Matching a required Debye temperature among crystals of space group I-4

A Debye temperature of 432 K, within 10 K, is the target for a search among 14 crystals of space group I-4. The calculations use MACE-MPA-0 in MACE, one candidate after another. From earlier calculations, the candidates have the following values of mean nearest-neighbour distance:

| candidate | mean nearest-neighbour distance (Å) |
|---|---|
| Al4Sb2AsP | 2.47 |
| Ga4InSb4P | 2.56 |
| BeAg2SnSe4 | 2.40 |
| HfSnS4 | 2.41 |
| RbLaAu4O8 | 2.12 |
| ScAlIn2N4 | 2.01 |
| AlGaAg2Se4 | 2.50 |
| AgSiBO4 | 1.64 |
| AgGeBO4 | 1.66 |
| SrCaAu4O8 | 2.11 |
| NaGa2AgSe4 | 2.53 |
| TaNbAl2O8 | 1.84 |
| LiCdPO4 | 1.72 |
| ScAl2InN4 | 1.97 |

Among crystals of space group I-4, a larger mean nearest-neighbour distance has mostly gone with a lower Debye temperature in earlier results, and the search uses this as a guide. The calculation for AgSiBO4 comes first and yields 495 K. The value is too high. With a larger mean nearest-neighbour distance of 1.84 Å, TaNbAl2O8 is next and gives 463 K. A straight line through the last two results puts the target at a mean nearest-neighbour distance of about 2.03 Å. Of the crystals left, ScAlIn2N4 comes nearest (2.01 Å) and gives 436 K. The result lies within the tolerance, so this crystal is the one sought. The search took three runs.